Locating a required shear modulus among crystals of space group P2/m

Target: a shear modulus of 33.66 GPa ± 2.00 GPa. Candidates: 11 crystals of space group P2/m. Method: SevenNet-l3i5, SevenNet 0.13.0, one candidate per run. Values of volume per atom from earlier calculations are given for all candidates in the table below.

| candidate | volume per atom (Å³) |
|---|---|
| Zr3Hf2Ti3N8 | 11.20 |
| Fe3NiSb4 | 17.12 |
| HfIrRu2O8 | 11.30 |
| HfV2MoN4 | 9.97 |
| FeCo2Pt | 12.62 |
| TaNbMo2 | 16.98 |
| FeCo2Pd | 12.56 |
| Mn3FeSb4 | 19.35 |
| FeCo2Ni | 11.18 |
| HfTiCr2N4 | 9.53 |
| Fe2NiIr | 12.02 |

For crystals of space group P2/m, previous results show that the shear modulus is mostly lower where the volume per atom is larger. The next candidate is chosen with this in mind.

Candidate 1: HfTiCr2N4. Result: 52.02 GPa. Since the value lies above the target, Fe2NiIr is chosen for its larger volume per atom of 12.02 Å³. Its result is 81.52 GPa. Fe2NiIr does not follow the working rule: its result lies further from the target. The volume per atom cannot be the whole story, so the search proceeds. Since the value lies above the target, Fe3NiSb4 is chosen for its larger volume per atom of 17.12 Å³. Its result is 41.12 GPa. Above target. Next: Mn3FeSb4, larger volume per atom (19.35 Å³). Result: 32.92 GPa. That identifies the crystal in question, and the search stops here.